### Crystal selection by minimum direct gap among sheets that contain selenium

Objective: identify which of 10 sheets that contain selenium has a minimum direct gap of 1.104 eV, within 0.050 eV. The minimum direct gap is calculated for one candidate at a time with PBE+D3(BJ) in the unnamed code. Table: mean nearest-neighbour distance of each candidate, taken from earlier calculations.

| candidate | form | mean nearest-neighbour distance (Å) |
|---|---|---|
| In6TeSe2S3 | 2 layers | 2.617 |
| PtSe2 | single layer | 2.517 |
| In2SeS | 4 layers | 2.598 |
| GaInSeS | 2 layers | 2.507 |
| GaSe | parallel, Se over Se | 2.460 |
| Bi2TeSeS | 2 layers | 2.895 |
| BiSb3Te4Se2 | 3 layers | 2.985 |
| AlGa2In3Se3S3 | 3 layers | 2.490 |
| Zr3HfSe8 | single layer | 2.681 |
| GaIn2Se3 | 2 layers | 2.529 |

For sheets that contain selenium, earlier results indicate that mean nearest-neighbour distance and minimum direct gap mostly move in opposite directions: a larger mean nearest-neighbour distance goes with a smaller minimum direct gap. This relation is used to select candidates. The search begins with PtSe2, which gives 1.570 eV. The value is too high. In6TeSe2S3, with its larger mean nearest-neighbour distance of 2.617 Å, is calculated next and yields 1.119 eV. The search is complete: the crystal sought has been identified after two runs.